Among 14 crystals that contain silicon, we seek one with an effective electron mass of 0.512 mₑ (within 0.030 mₑ). Candidates are calculated singly, with rev-vdW-DF2 in CP2K, until one meets this. Earlier calculations give the band gap for every candidate, as set out in the following table.

```
candidate   structure  band gap (eV)
SiGe4PbN8        C2/m          0.521
Si3GeO8          Cmmm          3.494
SrAlSiH          P3m1          0.632
SiO2            Fd-3m          6.715
Si2GeO6            C2          4.489
CaAlSiH          P3m1          0.378
SiGe2           I-4m2          0.500
Cd4SiGeO8        P2/m          0.625
Mg2SiSnAs4        I-4          0.794
HfSiGe4N8        C2/m          0.855
SiS2            I-42d          2.820
SiO2         I4_1/amd          5.792
SiO2               Cc          5.430
SiSe2          C222_1          1.668
```

For crystals that contain silicon, previous results indicate that the effective electron mass is mostly larger where the band gap is larger. The search makes use of this when choosing the next crystal.

For the first candidate, SiO2 (Fd-3m), the effective electron mass comes out at 1.091 mₑ. Since the value exceeds the target, the next candidate should have a smaller band gap. This is SiS2, at 2.820 eV, which yields 0.447 mₑ. The last two results, taken on a straight line, point to a band gap of about 3.213 eV. We therefore take Si3GeO8, whose band gap of 3.494 eV is nearest, and obtain 0.393 mₑ. This goes against the rule of thumb: Si3GeO8 lies further from the target than before. Band gap is therefore not all that matters, and we carry on. As the result lies below the target, the next choice is SiO2 (Cc), with a larger band gap of 5.430 eV. It gives 0.530 mₑ. This crystal meets the requirement, and the search is complete.